Using GFN1-xTB in tblite 0.8.0, I look for the biaxial strain in the (010) plane at which the density of Si3Ge3SnC (Cm) equals 4.457 g/cm³, within 0.008 g/cm³. For this exercise, runs are possible at -1.5, -0.75, 0, +0.75 and +1.5 % only.

I begin with 0 %, which yields 4.424 g/cm³.

The current result is too low. I use the fact that stretching a crystal usually lowers its density to choose the side, and run −1.5 %. The result is 4.498 g/cm³.

According to a linear estimate from the last two runs, about −0.67 % should hit the target. The nearest available choice is −0.75 %. It yields 4.462 g/cm³.

This is within the tolerance of the target, so I stop here after three runs.